For Co3PtSi2Ge2 (Pm), the pressure is varied until the density reaches 9.49 g/cm³ within 0.03 g/cm³. All runs use LDA in VASP. The set of permitted settings is limited to 0, 3, 6 and 12 GPa.

The initial run is made at 0 GPa and gives 9.35 g/cm³.

The result is too low, and because pressure raises the density, the search moves to 3 GPa. This run gives 9.49 g/cm³.

The target of 9.49 g/cm³ is met within the tolerance after two runs.